The target is an elastic constant C11 of 74 GPa, with a tolerance of 8 GPa, and the candidates are 12 crystals that contain silicon. Their elastic constant C11 is calculated one by one with PET-OMat-S in UPET 0.3.1.

The following table collects the volume per atom of every candidate, taken from earlier calculations.

| candidate | structure | volume per atom (Å³) |
|---|---|---|
| Pd2Ir2SiGe | P-6m2 | 14.47 |
| AlW6SiC4 | P-6m2 | 12.32 |
| NbSi4C5 | P3m1 | 11.27 |
| SrZn2Si2 | P-3m1 | 22.23 |
| CoRuSi | half-Heusler | 13.84 |
| TiPdSi | half-Heusler | 16.89 |
| Hf3Si3N8 | P-6 | 13.67 |
| Si5Ge2C3 | I-4m2 | 14.13 |
| Ni2Ru2SiGe | P4mm | 12.86 |
| Si3Sn2C5 | P3m1 | 12.80 |
| CoMoSi4 | R-3m | 14.32 |
| FeCuSi4 | R-3m | 13.57 |

Among crystals that contain silicon, earlier results show that those with a larger volume per atom mostly have a lower elastic constant C11. This trend guided the choice of candidates. Starting with TiPdSi, the calculated elastic constant C11 is 209 GPa. This is too high, so a crystal with a larger volume per atom is tried next: SrZn2Si2, whose volume per atom is 22.23 Å³. It gives 73 GPa. Since this lies within the tolerance, the crystal in question is the one sought, and the search stops after two runs.